## Finding the pressure at which Hf2TiVO8 (Pmm2) attains a chosen density

Using SevenNet-l3i5 in SevenNet 0.13.0, I searched for the pressure at which the calculated density of Hf2TiVO8 (Pmm2) equals 6.322 g/cm³ to within 0.009 g/cm³. Calculations can be carried out only at the following settings: 0, 1.5, 3 and 4.5 GPa.

The initial calculation at 0 GPa resulted in 6.260 g/cm³. Given that pressure raises the density, and that the value so far was too low, the appropriate next setting was 3 GPa. At this setting I found 6.377 g/cm³. The last two runs, joined by a straight line, point to about 1.6 GPa. At 1.5 GPa, the closest available setting, I obtained 6.319 g/cm³. This lies within the tolerance around the target of 6.322 g/cm³, so I ended the search after three runs.